## A crystal with the target minimum direct gap among crystals of two elements

This entry records a search among 12 crystals of two elements for a minimum direct gap of 4.028 eV, within 0.200 eV. I run PBEsol in FLEUR for one candidate at a time. The geometries come from an earlier relaxation with HSE06.

Each candidate is listed with its mean atomic mass, known beforehand.

| candidate | mean atomic mass (u) |
|---|---|
| MgS (NiAs type) | 28.2 |
| CaO (rock salt) | 28.0 |
| MgO (rock salt) | 20.2 |
| In2S3 (R-3c) | 65.2 |
| SrO (rock salt) | 51.8 |
| WO3 (P4/nmm) | 58.0 |
| La2O3 (P-3m1) | 65.2 |
| SiO2 (rutile) | 20.0 |
| MgF2 (rutile) | 20.8 |
| HfO2 (P4_2/nmc) | 70.2 |
| SiO2 (fluorite) | 20.0 |
| CdTe (zinc blende) | 120.0 |

In earlier results for crystals of two elements, the mean atomic mass and the minimum direct gap mostly move in opposite directions, with a higher mean atomic mass usually meaning a smaller minimum direct gap. This guides my choice.

I start with In2S3, which gives 0.627 eV. Too low, so I move to a lower mean atomic mass and pick SiO2 (rutile) (20.0 u). The result is 5.620 eV. Going by a straight line through the last two results, the target lies near a mean atomic mass of 34.4 u. The closest remaining candidate is MgS, at 28.2 u, which gives 3.459 eV. Drawing a straight line through the two most recent results, the target corresponds to a mean atomic mass of roughly 26.0 u. Of the candidates left, CaO (28.0 u) is nearest, and its result is 3.925 eV. So this is the one, found after four runs.